For Al2InP3 (Cmc2_1), which biaxial strain in the (001) plane gives a volume per atom of 22.26 Å³, within 0.04 Å³? We answer this with calculations in VASP, using PBE. Calculations can be run only at the following settings: -2.25, -1.5, -0.75 and 0 %.

A first calculation at -1.5 % yields 21.99 Å³. The current value is too low. It is known that stretching a crystal usually gives it more volume, so the appropriate next step is 0 %, for which the value is 22.49 Å³.

A straight line through the last two runs reaches the target at about -0.69 %. The nearest available setting is -0.75 %, which gives 22.24 Å³. With 22.24 Å³ at -0.75 %, the result is close enough to 22.26 Å³, and the search ends after three runs.